At what strain along a shortest lattice vector under uniaxial stress does the mean nearest-neighbour distance of TiSn2Se6 (single layer) reach 2.629 Å, within 0.001 Å? Calculations with PET-OMat-S+D3(BJ) in UPET 0.3.1 answer this. Only -3, -1.5, 0, +1.5 and +3 % are open to calculation.

A first calculation at 0 % gives 2.641 Å. So far the result is too high. We know that stretching a crystal usually moves its atoms apart. That points to -3 %, which gives 2.629 Å. That is within the tolerance, so no further run is needed. Total: two runs.